The biaxial strain in the (001) plane giving InAu2 (Amm2) a mean nearest-neighbour distance of 2.862 Å (within 0.002 Å) is sought. Each run uses PET-MAD-S 1.6 in UPET 0.3.1. Runs are available only at -3, -1.5, 0, +1.5 and +3 %.

Initial setting -3 %, result 2.818 Å. The result is too low, and stretching a crystal usually moves its atoms apart. That points to -1.5 %, which was run next and gives 2.833 Å. A line through the last two results gives about +1.4 %. Nearest setting is +1.5 %, result 2.861 Å. That meets the tolerance. No further runs needed.

Summary of all runs above, oldest first:

| strain (%) | mean nearest-neighbour distance (Å) |
|---|---|
| -3 | 2.818 |
| -1.5 | 2.833 |
| 1.5 | 2.861 |